Among 10 sheets that contain selenium, I looked for an electron affinity of 5.400 eV to within 0.070 eV, calculating one candidate at a time with r2SCAN+rVV10 in VASP 6.6.1. The structures themselves come from an earlier relaxation with PBE+D3(BJ). For each candidate, the band gap is known from earlier calculations. Here are the values.

```
candidate            form  band gap (eV)
GaSe             2 layers           1.92
MnBi2Te2Se2      2 layers           1.12
ZrSe2            5 layers           0.46
Bi5SbTe8Se   single layer           1.05
HfTiSe2S2    single layer           0.20
GeAsSe           2 layers           1.96
ZrSeS            4 layers           0.37
HfSn3Se8         3 layers           0.53
Al2SeS           2 layers           1.97
Bi2TeSe2     single layer           1.52
```

For sheets that contain selenium, earlier results show a clear tendency: a larger band gap mostly comes with a smaller electron affinity. I let this guide the choice.

The first candidate is HfTiSe2S2, and its electron affinity comes out as 5.495 eV. Since the value is too high, I chose ZrSe2, with a band gap of 0.46 eV, which is larger. The result is 5.364 eV. That meets the target of 5.400 eV, so this crystal is the one.